**Screening crystals of 5 elements for a target Debye temperature**

Which of these 9 crystals of 5 elements has a Debye temperature of 205 K, within 9 K? The Debye temperature is calculated with r2SCAN in the unnamed plane-wave code, one candidate at a time.

Here is the mean atomic mass of every candidate, known beforehand:

| candidate | mean atomic mass (u) |
|---|---|
| Ba4I2BrClF4 (I4mm) | 82.87 |
| Ga2CuAgTeSe3 (P1) | 84.42 |
| ZnCu2PbSe2S2 (Fmm2) | 77.72 |
| Cd3HgTe2SeS (Cm) | 113.01 |
| LaScFeBiO6 (R3) | 54.47 |
| Al4NiPtIrRu (Pmmm) | 81.87 |
| Ga4Cu2P2SeS3 (C2) | 53.59 |
| Ba2SrCaLi4Bi4 (C2/m) | 105.50 |
| GaAg2BTeSe3 (P1) | 82.60 |

Earlier results for crystals of 5 elements show that those with a higher mean atomic mass mostly have a lower Debye temperature. This helps decide which candidate to try next.

The first candidate is Ga4Cu2P2SeS3, with a Debye temperature of 376 K. Too high. We move to a higher mean atomic mass and try Ga2CuAgTeSe3 (84.42 u), which gives 233 K. That is too high, so next comes a crystal with a higher mean atomic mass: Ba2SrCaLi4Bi4, at 105.50 u. It gives 214 K. So this is the crystal we were looking for.